Search of crystals of space group R-3m for a set value of electronic permittivity

Calculations with PBEsol in Quantum ESPRESSO are used to find, among 9 crystals of space group R-3m, one whose electronic permittivity is 2.5 within 0.2. Candidates are taken one at a time.

For each candidate, the minimum direct gap is already known from previous calculations and is tabulated below.

| candidate | minimum direct gap (eV) |
|---|---|
| SrCdF4 | 4.5 |
| NaHF2 | 7.0 |
| B6Sb | 2.4 |
| ZnCN2 | 3.3 |
| Li9P2N | 1.4 |
| Si5SnN8 | 2.4 |
| InAlN2 | 2.3 |
| LaOF | 4.3 |
| Sr2BN2Cl | 2.9 |

Earlier results for crystals of space group R-3m show that those with a larger minimum direct gap mostly have a lower electronic permittivity. This trend, which holds for crystals of space group R-3m, guides the choice of candidates.

The search starts with NaHF2, which gives 1.7.

The result is below the target, which points to a crystal with a smaller minimum direct gap. LaOF, whose minimum direct gap is 4.3 eV, gives 3.7.

The value is too high. A crystal with a larger minimum direct gap is taken next, SrCdF4 (4.5 eV), and gives 2.6.

This crystal matches the target within the tolerance and is the one sought.